**Finding the pressure that gives La3YAl4O12 (Im-3m) a chosen minimum direct gap**

Which pressure gives La3YAl4O12 (Im-3m) a minimum direct gap of 3.528 eV, within 0.005 eV? To find out, we calculate the minimum direct gap with PBE in Quantum ESPRESSO at several settings. Before these calculations, the structures were relaxed with a different method, PBEsol. Only the settings 0, 3, 6 and 12 GPa are open to calculation, and no values in between can be tried.

The first run, at 0 GPa, gives 3.437 eV.

Starting at an end of the range gave a value that was too low. That leaves a single direction to search in, and the next choice is 6 GPa. It yields 3.485 eV.

A linear estimate from the last two runs puts the target near 11.4 GPa. The nearest setting we can use is 12 GPa, and it gives 3.527 eV.

That is close enough to the target of 3.528 eV, so we stop.